# Using the thickness of a film with (110) faces to bring the mean nearest-neighbour distance of NbN (I4_1md) to a wanted value

The task in this exercise is to find the thickness of a film with (110) faces that brings the mean nearest-neighbour distance of NbN (I4_1md) to 2.180 Å, to within 0.003 Å, using r2SCAN as implemented in the unnamed code. Calculations are available only at the following settings: 5.1, 9.3, 13.4 and 17.5 Å.

Starting at 13.4 Å, the calculation yields 2.169 Å. The value is too low, but one result does not show the direction. A second run at 9.3 Å gives 2.149 Å. The value moved away from the target. Going to the other side, to 17.5 Å, yields 2.180 Å. That value lies close enough to the target of 2.180 Å, and the search stops after three runs.